Screening crystals that contain tin for a chosen value of band gap

I want to find which of 13 crystals that contain tin has a band gap of 2.0 eV, within 0.2 eV. I calculate the band gap one candidate at a time with HSE06@PBE in GPAW. I used structures relaxed with rev-vdW-DF2 as input for these calculations.

The mean atomic mass is already known for every candidate and is listed below.

<table>
<tr><th>candidate</th><th>structure</th><th>mean atomic mass (u)</th></tr>
<tr><td>MgSnO2</td><td>Pm</td><td>43.75</td></tr>
<tr><td>MgSn2Se3</td><td>P4/nmm</td><td>83.11</td></tr>
<tr><td>Ge7SnSe6S2</td><td>Pm</td><td>72.82</td></tr>
<tr><td>SnPb2O3</td><td>P2_1/m</td><td>96.85</td></tr>
<tr><td>Ca3SnBr8</td><td>P3m1</td><td>73.18</td></tr>
<tr><td>SrSn3O4</td><td>Cm</td><td>63.47</td></tr>
<tr><td>Sn4SeS3</td><td>Imm2</td><td>81.25</td></tr>
<tr><td>SnSO4</td><td>Pnma</td><td>35.79</td></tr>
<tr><td>Sn2S3O12</td><td>R-3</td><td>30.92</td></tr>
<tr><td>BaSnF4</td><td>P4/nmm</td><td>55.34</td></tr>
<tr><td>ZnSnO2</td><td>Pm</td><td>54.02</td></tr>
<tr><td>MgSnO2</td><td>P4/nmm</td><td>43.75</td></tr>
<tr><td>ZnSnSe2</td><td>R3m</td><td>85.51</td></tr>
</table>

Earlier results for crystals that contain tin show that those with a higher mean atomic mass mostly have a smaller band gap. I use this to guide the choice. The first candidate is ZnSnO2, and its band gap comes out as 1.5 eV. To bring the value up I go to a lower mean atomic mass: MgSnO2 (Pm) at 43.75 u gives 2.0 eV. This is the crystal I was looking for.